Among 11 films with (100) faces that contain tellurium, one with an ionisation energy of 5.319 eV is sought. The tolerance is 0.020 eV. Calculations run one by one with GPAW and r2SCAN.

Earlier calculations give the band gap of each candidate. The table lists these values.

| candidate | crystal structure | film | band gap (eV) |
|---|---|---|---|
| Cu2GeTeS2(100) | Imm2 | 7.8 Å | 0.53 |
| Mg5Te3Se2(100) | C2/m | 4.6 Å | 2.07 |
| Cd2TeSe(100) | P4/nmm | 4.2 Å | 0.97 |
| Hg3Te2Se(100) | I-4m2 | 9.0 Å | 0.85 |
| Tl2CdGeTe4(100) | I-42m | 12.5 Å | 1.05 |
| GaTlTe2(100) | I4/mcm | 4.2 Å | 1.08 |
| Zn3TeSeS(100) | Imm2 | 8.1 Å | 2.02 |
| Cd3TeSeS(100) | Imm2 | 8.7 Å | 1.55 |
| ZnCdTe2(100) | Pmn2_1 | 6.8 Å | 2.39 |
| GaIn3Te2Se2(100) | C2 | 4.1 Å | 1.67 |
| ZnCdHgTe3(100) | Imm2 | 9.0 Å | 1.47 |

The choice of candidate follows a rule for films with (100) faces that contain tellurium. In earlier results, a larger band gap mostly came with a higher ionisation energy. Candidate one is ZnCdTe2(100). The calculated value is 5.705 eV. The target is lower. Hence ZnCdHgTe3(100) is tried, whose band gap is smaller at 1.47 eV. Its value is 5.319 eV. With this result the search is complete after two runs. This crystal is the answer.